# Tuning the melting point of BaSe (rock salt) by pressure

For BaSe (rock salt), the pressure is sought at which the melting point equals 2265.7 K to within 20.0 K. The runs use PBEsol in VASP. Melting was simulated with a machine-learned potential, and the result corrected to PBEsol. Calculations can be done at 0, 0.5, 1 and 2 GPa and at no other setting.

A first calculation at 0 GPa yields 2073.2 K. A value that is too low at the outermost setting leaves a single direction open. The search therefore continues with 1 GPa and obtains 2260.8 K. This is within the tolerance, and the search ends.